## Picking one of the crystals of space group P4/mmm that contain oxygen by its shear modulus

I looked for a crystal among 13 crystals of space group P4/mmm that contain oxygen whose shear modulus is 73 GPa to within 3 GPa, computing one at a time with SevenNet-0 in SevenNet.

Previous calculations provide the formation energy for each candidate, listed below.

```
candidate   formation energy (eV/atom)
Na2TaNbO6                       −2.547
Ba2ZrRuO6                       −2.512
LaTiAl2O6                       −2.827
Zr2SnPbO6                       −2.355
HfTiCO                          −1.651
ZnCdSn2O4                       −0.884
ZrHfPb2O6                       −2.494
BaCaRu2O6                       −1.725
Ba2TaAlO6                       −2.986
Ba2Sn3PbO9                      −1.950
KNaTa2O6                        −2.688
Rb2Sn2O5                        −1.496
K2TaNbO6                        −2.586
```

Among crystals of space group P4/mmm that contain oxygen, those with a higher formation energy have mostly had a lower shear modulus in earlier results. That guides which candidate to try.

First candidate Na2TaNbO6, result 97 GPa. Too high. A higher formation energy should help, so BaCaRu2O6 (−1.725 eV/atom) comes next and yields 45 GPa. Joining the last two results by a straight line, the target falls at a formation energy of about −2.168 eV/atom. Next is Zr2SnPbO6, at −2.355 eV/atom: 65 GPa. As the value fell short of the target, Ba2ZrRuO6, whose formation energy is lower at −2.512 eV/atom, was calculated next and gave 73 GPa. So this one matches 73 GPa, and the search ends here.